Using r2SCAN+D4 in VASP 6.6.1, we calculate the density of states near the Fermi level of 12 elemental crystals one at a time until one comes to 0.38 states/eV per atom, within 0.02 states/eV per atom.

For each candidate, the volume per atom is available from previous calculations and is listed below.

| candidate | structure | volume per atom (Å³) |
|---|---|---|
| Be | hcp | 7.86 |
| Si | Pm-3m | 15.92 |
| Ag | R-3m | 17.07 |
| Se | Pm-3m | 21.96 |
| Mg | fcc | 22.52 |
| Li | bcc | 20.96 |
| Al | fcc | 15.68 |
| Na | bcc | 38.47 |
| Rb | I4_1/amd | 96.16 |
| In | bcc | 26.23 |
| Ca | fcc | 42.81 |
| As | Pm-3m | 19.53 |

For elemental crystals, earlier results suggest that the density of states near the Fermi level is mostly higher where the volume per atom is larger. We let this guide the search.

1. Starting with Li, we get 0.45 states/eV per atom.
2. The result is above the target, so we pick a crystal with a smaller volume per atom. Al, at 15.68 Å³, gives 0.34 states/eV per atom.
3. The result is below the target, so we pick a crystal with a larger volume per atom. Ag, at 17.07 Å³, gives 0.26 states/eV per atom.
4. The rule of thumb fails for Ag, whose result lies further from the target. So the volume per atom is not all that counts. We continue. To bring the result up, we choose As, whose volume per atom is larger at 19.53 Å³. The calculation gives 0.39 states/eV per atom.

With this result inside the tolerance, the search has found its crystal after four runs.